# Finding the strain along [1-100] under uniaxial stress that gives W4Te7Se (P3m1) a chosen minimum direct gap

Calculations with rev-vdW-DF2, run in Quantum ESPRESSO, can tell us at which strain along [1-100] under uniaxial stress the minimum direct gap of W4Te7Se (P3m1) comes to 0.757 eV, within a tolerance of 0.006 eV. It helps to keep in mind that the calculations cover just -3, -2, -1 and 0 %, and nothing beyond these settings.

The first run, at 0 %, gives 0.639 eV. The first run already used a setting at one end of the available range, and its result came out too low. That leaves only settings on one side to try, so the next run uses -1 %. It gives 0.684 eV. Following a straight line through the latest two runs leads to roughly -2.6 %. At -3 %, the closest setting, the value is 0.755 eV. The value now falls within the accepted range around the target, so the search is complete after three runs.